We sought, among 13 crystals of two elements, a crystal with a transverse speed of sound of 3.34 km/s to within 0.09 km/s. Candidates were calculated one after another with GFN1-xTB using tblite 0.8.0.

For each candidate, the mean nearest-neighbour distance is already available from earlier calculations and is given in the table below.

| candidate | structure | mean nearest-neighbour distance (Å) |
|---|---|---|
| Si7Ge5 | P3m1 | 2.4512 |
| InP | rock salt | 2.7177 |
| TaW7 | P2/m | 2.7617 |
| Si7Sn | I-42m | 2.4272 |
| BP | wurtzite | 1.9789 |
| Si5Sn3 | P-4m2 | 2.5289 |
| ZrSe2 | P2_1/c | 2.6620 |
| Nb5S4 | I4/m | 2.5868 |
| GeSn | zinc blende | 2.6384 |
| Si2Sn | P3m1 | 2.4895 |
| GeC | wurtzite | 2.0046 |
| SiGe | wurtzite | 2.4652 |
| Ge4Sn | R3m | 2.5042 |

For crystals of two elements, earlier results indicate that the transverse speed of sound is mostly lower where the mean nearest-neighbour distance is larger. The search made use of this relation.

The first candidate, Nb5S4, gives a transverse speed of sound of 2.25 km/s. With the value below the target, the search moved to Si7Sn, a crystal with a smaller mean nearest-neighbour distance (2.4272 Å), which gives 3.76 km/s. Fitting a straight line to the last two points, the target corresponds to a mean nearest-neighbour distance near 2.4716 Å. SiGe, at 2.4652 Å, is the nearest candidate left and yields 3.25 km/s. As this value matches the target within the tolerance, the search ends with this crystal, after three runs in total.